**Searching among crystals that contain tin for a target maximum zone-centre phonon frequency without LO shift**

Which of 14 crystals that contain tin has a maximum zone-centre phonon frequency without LO shift of 698.5 cm⁻¹, within 20.0 cm⁻¹? To answer this, the maximum zone-centre phonon frequency without LO shift was calculated one candidate at a time using PET-OMat-S+D3(BJ) in UPET. The following table summarises the bulk modulus of each candidate as known from earlier calculations.

```
candidate,bulk modulus (GPa)
Ga2CdSnAs4 (I-42m),59.5
Si7SnC8 (R3m),200.4
Sn3Se5S (P31m),38.6
Sn3N4 (I-43d),70.6
Sn3SeS5 (P3m1),37.0
ZrHfSnS6 (P3m1),41.4
SnPbCl6 (R3),12.4
HfSnSe2S2 (P2/m),37.7
Li2CdSnS4 (I-42m),42.7
Sn5Se7S3 (Cm),35.2
SnSe2 (CdI2 type),35.5
GeSn2Se5S (Cm),34.0
Sn4SeS7 (P3m1),36.2
Sn3N4 (P31c),99.8
```

Previous results for crystals that contain tin reveal a tendency for a higher bulk modulus to accompany a higher maximum zone-centre phonon frequency without LO shift, and the candidates were chosen with this in mind.

1. Starting with Sn3SeS5, the maximum zone-centre phonon frequency without LO shift comes out as 350.2 cm⁻¹.
2. The value is below the target, so the search moves to a candidate with a higher bulk modulus. This is Sn3N4 (P31c), whose bulk modulus is 99.8 GPa, and it gives 749.9 cm⁻¹.
3. According to a straight line through the last two results, a bulk modulus of about 91.7 GPa should meet the target. The closest of the remaining crystals is Sn3N4 (I-43d), with 70.6 GPa, which gives 691.0 cm⁻¹.

Since this result lies within the tolerance, this crystal is the one being looked for, and the search was complete after three runs.